**Candidates from films with (100) faces for a given ionisation energy**

Goal: among 13 films with (100) faces, find one with an ionisation energy of 4.89 eV (tolerance 0.10 eV). Each candidate is calculated separately in Quantum ESPRESSO 7.5 at the PBE level.

Each candidate already has a calculated band gap. These are:

| candidate | crystal structure | film | band gap (eV) |
|---|---|---|---|
| NbSi2BiO8(100) | I-4m2 | 10.3 Å | 1.814 |
| Al2O3(100) | Pbcn | 14.2 Å | 4.023 |
| LuInO3(100) | C2/m | 17.5 Å | 2.061 |
| GaAlN2(100) | Pmn2_1 | 4.8 Å | 1.573 |
| TiSiO4(100) | Cmmm | 6.3 Å | 3.099 |
| MgGeN2(100) | Pna2_1 | 13.9 Å | 1.323 |
| SrI2(100) | Pnma | 12.6 Å | 3.876 |
| LiP5(100) | Pna2_1 | 10.5 Å | 0.655 |
| Sc2Al3GaN6(100) | C2/m | 13.6 Å | 0.832 |
| YSc2InN4(100) | I-4m2 | 4.7 Å | 0.886 |
| BeO(100) | P4_2/mnm | 4.6 Å | 5.353 |
| K2S3(100) | Cmc2_1 | 3.7 Å | 1.765 |
| Al2CO(100) | Ima2 | 7.9 Å | 0.327 |

Among films with (100) faces, a larger band gap mostly goes with a higher ionisation energy, according to earlier results. The choice follows this.

The first calculation, for Sc2Al3GaN6(100), gives 3.75 eV. To bring the value up, NbSi2BiO8(100) is chosen (band gap 1.814 eV, larger). Result: 6.59 eV. Drawing a straight line through the two latest points gives a band gap of roughly 1.226 eV. MgGeN2(100), with 1.323 eV, is nearest and yields 4.83 eV. Match found. The search ends with this crystal.